To identify a crystal with a maximum zone-centre phonon frequency without LO shift of 237 cm⁻¹ (tolerance 20 cm⁻¹) among 10 crystals that contain phosphorus, candidates were calculated sequentially with PET-OMAD-S in UPET 0.3.1. Values of mean nearest-neighbour distance for each candidate, from earlier calculations, are listed below.

| candidate | structure | mean nearest-neighbour distance (Å) |
|---|---|---|
| Ga4Bi2SbP | I-42m | 2.51 |
| Al2AsP | R-3m | 2.54 |
| Al4AsP3 | I-42m | 2.38 |
| AlTlPN | R3m | 2.19 |
| AlB5P6 | Cm | 1.99 |
| Al4SbP3 | R3m | 2.40 |
| Cd3Ag3AsP2 | P-6 | 2.66 |
| Cs2Zr2Au2PN3 | Fmm2 | 2.25 |
| Cu2PbAsP | P4mm | 2.50 |
| NaCdP | P6_3mc | 2.64 |

Earlier results show that maximum zone-centre phonon frequencies without LO shift of crystals that contain phosphorus mostly fall as their mean nearest-neighbour distances rise. The choice of candidates follows this. For AlB5P6, the first candidate, the calculated maximum zone-centre phonon frequency without LO shift is 785 cm⁻¹. Too high. Moving to a larger mean nearest-neighbour distance, the next run is Ga4Bi2SbP (mean nearest-neighbour distance 2.51 Å), with a result of 314 cm⁻¹. From a straight line through the two most recent results, the target lies at a mean nearest-neighbour distance of about 2.60 Å. The next run is therefore NaCdP (mean nearest-neighbour distance 2.64 Å), giving 271 cm⁻¹. Since the value is above the target, Cd3Ag3AsP2 is chosen next for its larger mean nearest-neighbour distance of 2.66 Å. It yields 249 cm⁻¹. This crystal is the one sought, and the search ends.